Among 8 crystals of space group F-43m, we are looking for one with a density of 12.5 g/cm³, within 0.3 g/cm³. We compute the density for one crystal after another, using PBEsol in the unnamed code.

The mean atomic mass is known for each crystal on the list:

| candidate | mean atomic mass (u) |
|---|---|
| TiAgPtRu | 113 |
| InNi2Ag | 85 |
| AlAgPtRu | 108 |
| CsAgMoS4 | 66 |
| MnFePdSi | 61 |
| Ga8Sb7P | 90 |
| NbMnAlCo | 58 |
| LiInAuSn | 109 |

For crystals of space group F-43m, earlier results suggest that a higher mean atomic mass mostly goes with a higher density. That tells us which candidate to try. We begin with LiInAuSn. The calculation gives 9.1 g/cm³. With the value below the target, TiAgPtRu is tried next for its higher mean atomic mass of 113 u. The result is 12.5 g/cm³. This is the one, so we stop the search here.